Using UPET with PET-OMat-S, I determine which of 12 crystals that contain molybdenum has a longitudinal speed of sound of 5.797 km/s, to within 0.100 km/s, by calculating one candidate after another. The candidates and their known mean atomic masses:

\begin{tabular}{lrr}
\hline
candidate & structure & mean atomic mass (u) \\
\hline
Zr2MoN3 & P-3m1 & 53.40 \\
W4Mo3 & Fmmm & 146.17 \\
ZrFe3Mo3Si6 & Cmm2 & 55.01 \\
Ti3MoN2 & Imm2 & 44.59 \\
WMo5N6 & C2/m & 62.30 \\
WMoN2 & Pmm2 & 76.95 \\
Ni2CuMo & P-6m2 & 69.22 \\
Ti2AlMoC2 & P6\_3mc & 40.45 \\
Hf2WMoN4 & P4mm & 86.60 \\
BaMoS3 & P6\_3/mmc & 65.89 \\
Ti2MoCN2 & P3m1 & 38.62 \\
TaMo2 & P4/mmm & 124.28 \\
\hline
\end{tabular}

Earlier results for crystals that contain molybdenum show that those with a higher mean atomic mass mostly have a lower longitudinal speed of sound. I use this to guide the choice of the next candidate. I begin with Zr2MoN3 and obtain a longitudinal speed of sound of 6.876 km/s. Too high. The next candidate has a higher mean atomic mass: Hf2WMoN4 (86.60 u). The result is 5.865 km/s. This is the crystal sought. The search is complete.